Using PET-OMat-S in UPET, I looked for the strain along [11-20] under uniaxial stress at which the maximum zone-centre phonon frequency without LO shift of CdO (wurtzite) equals 426.7 cm⁻¹ to within 0.7 cm⁻¹. I could only run the calculations at -2, -1, 0, +1 and +2 %, so the answer has to come from those settings.

I began with +1 %, which gives 421.1 cm⁻¹.

The result is too low, and I do not yet know which way to turn. At -1 %, I get 431.0 cm⁻¹.

By a straight line through the last two points, the target should lie around -0.1 %. At 0 %, the nearest setting, the result is 426.6 cm⁻¹.

This is within the tolerance, so the search is over.